There are 11 crystals that contain tungsten to choose from. We want one with a formation energy of -1.07 eV/atom, give or take 0.09 eV/atom. We calculate one candidate at a time with vdW-DF-cx in SIESTA 5.4.2. For each candidate, the mean atomic mass is known in advance. The values are listed here.

| candidate | structure | mean atomic mass (u) |
|---|---|---|
| TaW3TeS7 | Cm | 90.37 |
| PdWSe4 | P2/m | 101.02 |
| ReWTe4 | P-6m2 | 146.74 |
| WMoO5 | I4mm | 51.40 |
| Ag3W | Fm-3m | 126.86 |
| Ni2W3 | P4/mmm | 133.78 |
| NbPtIrW5 | Pmm2 | 174.93 |
| HfW3S8 | P-6m2 | 82.21 |
| ZnWO4 | P2/c | 52.20 |
| TaWSi | P3m1 | 130.96 |
| W3MoTe8 | Pm | 139.02 |

The choice was guided by earlier results for crystals that contain tungsten. In that group, those with a higher mean atomic mass mostly have a higher formation energy.

First we calculate WMoO5. It gives -1.98 eV/atom.

This is too low. So we pick a crystal with a higher mean atomic mass: TaW3TeS7, with 90.37 u. It gives -0.99 eV/atom.

This is within the tolerance. So this crystal is the one, found after two runs.